Among 11 crystals that contain silicon, we look for one with a minimum direct gap of 1.6 eV, within 0.1 eV. Each candidate is calculated in turn with PBE+U in SIESTA. All structures were taken after a relaxation with PBEsol. The table below gives the known mean atomic mass of every candidate.

| candidate | structure | mean atomic mass (u) |
|---|---|---|
| Si2GeO6 | C222 | 25.0 |
| HfSiGeSnO8 | Pmmm | 43.8 |
| Mg2SiO4 | P-3m1 | 20.1 |
| ZrHfSiSnO8 | Pmmm | 45.4 |
| Si2N2O | Cmc2_1 | 20.0 |
| SiGeO4 | Cmmm | 27.5 |
| Si2N2O | Imm2 | 20.0 |
| HfTiSiSnO8 | Pmmm | 41.8 |
| HfSi2GeO8 | Pm | 36.3 |
| Mg4SiSnO8 | F-43m | 26.6 |
| TiSiSn2O8 | P3m1 | 36.8 |

The choice of candidate follows a pattern seen earlier for crystals that contain silicon. Where the mean atomic mass is higher, the minimum direct gap is mostly smaller.

The calculation for TiSiSn2O8, the first candidate, gives 2.9 eV. Too high. The next candidate should have a higher mean atomic mass, so we take ZrHfSiSnO8 (45.4 u). Its result is 1.6 eV. Its value matches the target of 1.6 eV within the tolerance, so this is the crystal the search looked for.